We look for the strain along [010] under uniaxial stress at which NiPtSi2 (Pmn2_1) has a transverse strain of −1.317 %. A deviation of up to 0.100 % is accepted. Each run is a CHGNet 0.3.0 calculation with the chgnet package. Runs are only possible at -3, -1.5, +1.5 and +3 %.

We start at −3 %. The result is 1.674 %. So far the result is too high. From physics, a crystal that is stretched in one direction usually shrinks across it. The next setting is chosen on the side this points to. −1.5 % gives 0.574 %. Drawing a straight line through the last two results gives about +1.1 %. The next run is at +1.5 %, the nearest option. The result is −0.660 %. A linear estimate from the last two points puts the target near +3.1 %. We run +3 %, the closest setting. It gives −1.286 %. That is close enough to −1.317 %. We stop after four runs.